The question is which of 15 crystals of space group P6_3/mcm has a volume per atom of 10.8 Å³, within 0.7 Å³. I answer it by calculating the candidates one after another with PBE in VASP. The following table lists the known mean atomic mass for each candidate.

```
candidate    mean atomic mass (u)
Ta3SnS6                        85
Zr5FeSn3                       96
Tb5CoBi3                      165
Zr5AgSb3                      103
Hf3Mn2Ga3                     107
Hf2Ti3GaNi3                    83
La5MnPb3                      152
Ho2Hf3CrSb3                   143
Ta3SnTe6                      143
Cr5Si3B                        39
Cr5Ga3Ag                       64
Ti2Cr3Ga3Au                    73
Ta3SnSe6                      114
Ta3SnO6                        76
Cr3Mo2Ge3C                     64
```

To choose the next candidate, I relied on earlier results for crystals of space group P6_3/mcm: in these, a higher mean atomic mass mostly comes with a larger volume per atom.

I started with Ho2Hf3CrSb3. Its volume per atom comes out as 22.2 Å³. Above target, so the next candidate is Ti2Cr3Ga3Au, with a lower mean atomic mass of 73 u. It gives 15.6 Å³. Since the result is too high, I moved to Cr5Si3B, whose mean atomic mass is lower at 39 u. The result is 11.1 Å³. This crystal meets the target of 10.8 Å³, and I stopped the search here.